The question is which of 12 crystals that contain tungsten has an elastic constant C44 of 83 GPa, within 6 GPa. We calculate the elastic constant C44 one candidate at a time with PET-OMAD-S in UPET.

Here is the formation energy of each candidate, taken from earlier calculations:

| candidate | structure | formation energy (eV/atom) |
|---|---|---|
| HfTiWN3 | P3m1 | -1.28 |
| Ru6WMo | P-6m2 | -0.08 |
| AlPtW6 | Pm-3 | -0.07 |
| TaNb2WC4 | R3m | -0.44 |
| WMo | CsCl type | -0.01 |
| TaNbWC3 | P3m1 | -0.38 |
| TaWMo2 | Heusler | -0.12 |
| AlW2C | R-3m | 0.01 |
| Nb3Al2W3 | R32 | -0.10 |
| Nb2WCN2 | P3m1 | -0.90 |
| W2Si3C5 | R3m | 0.12 |
| Nb3W | R-3m | -0.01 |

Earlier results for crystals that contain tungsten show that a higher formation energy mostly goes with a lower elastic constant C44. We use that to guide the choice.

For the first candidate, TaNbWC3, the elastic constant C44 is 186 GPa.

That is too high, so we move to a crystal with a higher formation energy: W2Si3C5, at 0.12 eV/atom. It gives 67 GPa.

The straight line through the two most recent results hits the target at about 0.05 eV/atom in formation energy. Nearest remaining is AlW2C, at 0.01 eV/atom, giving 0 GPa.

Against the rule of thumb, AlW2C ends up further from the target. Formation energy is only part of the picture, so the search goes on. Since the value is too low, we try TaWMo2, which has a lower formation energy of -0.12 eV/atom. Result: 80 GPa.

The search is done, since this crystal is the match. Total: four runs.